### Mean nearest-neighbour distance of TaNbCN (P3m1) as a function of biaxial strain in the (0001) plane

The question addressed here is which biaxial strain in the (0001) plane gives TaNbCN (P3m1) a mean nearest-neighbour distance of 2.2224 Å, with a tolerance of 0.0009 Å. The answer is obtained from PBE calculations in VASP. Runs can be carried out at -0.5, 0, +0.5 and +1 % only.

Starting at +0.5 %, the value obtained is 2.2201 Å. With the value too low, the relation that stretching a crystal usually moves its atoms apart determines the side on which to continue. The run at +1 % returns 2.2248 Å. The target of 2.2224 Å lies between the results for +0.5 % and +1 %, which are neighbouring settings, but neither result is within the tolerance. The closer of the two is +0.5 %, with 2.2201 Å. Linear interpolation between the two results places the target at about +0.74 %.